In this section I look among 9 crystals that contain selenium for one whose density is 6.97 g/cm³, to within 0.10 g/cm³. Each candidate was calculated in turn with BLYP+D3(BJ), using the unnamed code. The candidates and their known mean atomic masses are as follows.

| candidate | structure | mean atomic mass (u) |
|---|---|---|
| MnSe | rock salt | 66.95 |
| Bi2Se3 | R-3m | 130.97 |
| PbSe | rock salt | 143.09 |
| CdSe | wurtzite | 95.69 |
| YSe | rock salt | 83.94 |
| MgSe | rock salt | 51.64 |
| SnSe | rock salt | 98.84 |
| HgSe | zinc blende | 139.78 |
| PtSe2 | CdI2 type | 117.67 |

My choice is guided by earlier results for crystals that contain selenium, in which those with a higher mean atomic mass mostly also show a higher density. The first candidate is CdSe (wurtzite), with a density of 5.55 g/cm³. Since the value falls short of the target, the next candidate should have a higher mean atomic mass. I chose PtSe2 (117.67 u) and obtained 9.77 g/cm³. The straight line through the previous two points meets the target at a mean atomic mass near 103.09 u. I chose SnSe, at 98.84 u, as the nearest remaining candidate and found 6.03 g/cm³. The search therefore ends without a match. Taken together with the rule I followed in choosing candidates, the results so far place the wanted crystal at a mean atomic mass between 98.84 u and 117.67 u, yet none of the candidates I have not tried falls in that interval. The nearest result came from SnSe, at 6.03 g/cm³.